The aim was to find, among 10 crystals of two elements, a crystal whose mean nearest-neighbour distance equals 2.59 Å to within 0.03 Å. Each candidate was calculated in turn using PBE in the unnamed plane-wave code.

The mean atomic mass of every candidate is known in advance and is given in the following table.

| candidate | structure | mean atomic mass (u) |
|---|---|---|
| TiTa3 | Fm-3m | 147.7 |
| Ge3P4 | P6_3/m | 48.8 |
| TaO2 | I4_1/amd | 71.0 |
| In4Ag | I4/mmm | 113.4 |
| ZnTe | rock salt | 96.5 |
| Hf5Ge3 | P6_3/mcm | 138.8 |
| TaV2 | cubic Laves | 94.3 |
| Ni3Sb | Fm-3m | 74.5 |
| MgIn3 | P4/mmm | 92.2 |
| MoP | P6_3/mmc | 63.5 |

In previous work on crystals of two elements, crystals with a higher mean atomic mass were found for the most part to have a larger mean nearest-neighbour distance. This observation informed the order in which candidates were examined.

The first candidate, Ge3P4, gave a mean nearest-neighbour distance of 2.37 Å. To raise the value, a candidate with a higher mean atomic mass was selected. MoP, with 63.5 u, gave 2.46 Å. Joining the last two results by a straight line gives a mean atomic mass of approximately 84.7 u for the target. The candidate nearest to this, MgIn3 (92.2 u), returned 3.23 Å. A linear estimate based on the two latest results puts the target near a mean atomic mass of 68.3 u. The nearest remaining candidate is TaO2, with 71.0 u, which yielded 2.02 Å. A straight line through the last two results places the target at a mean atomic mass of about 81.0 u. Of the remaining candidates, Ni3Sb (74.5 u) comes closest, and it gave 2.57 Å. This crystal thus satisfies the target of 2.59 Å and concludes the search.